Search over number of layers for a wanted ionisation energy of BN (Fmm2)

The number of layers at which the ionisation energy of BN (Fmm2) reaches 5.866 eV, within 0.006 eV, was determined by calculations with rev-vdW-DF2 in VASP 6.6.1. No runs can be made at settings other than 1, 2, 3 and 5 layers.

A value of 5.973 eV was obtained from the first run, at 1 layer. Since the first run already used an extreme setting and its value came out too high, the search could only continue in one direction. The next run was made at 3 layers, which gave 5.884 eV. The step brought the value closer, but not close enough, so 5 layers was tried next, further in the same direction. It gave 5.862 eV. This agrees with the target of 5.866 eV within the tolerance. In total, three runs were made.